## Step by step: choosing the biaxial strain in the (001) plane for a wanted minimum direct gap in AlSb (zinc blende)

Using PBE+SOC in VASP 6.6.1, we will search for the biaxial strain in the (001) plane at which the minimum direct gap of AlSb (zinc blende) comes to 1.052 eV, allowing a deviation of 0.030 eV. Keep in mind that runs can only be done at the following settings: 0, +1.5, +3 and +4.5 %.

To begin, a run at +4.5 % yields 0.511 eV. Because we started at an extreme setting and the result was too low, there is only one direction left to go. Next comes +1.5 %, which gives 0.875 eV. A straight line through the last two runs reaches the target at about 0.0 %. The nearest available setting is 0 %, which gives 1.049 eV. Here the result matches the target of 1.052 eV within the tolerance, and the search ends.

To keep track of what we did, the next table gathers each run in the order it was made.

| strain (%) | minimum direct gap (eV) |
|---|---|
| 4.5 | 0.511 |
| 1.5 | 0.875 |
| 0 | 1.049 |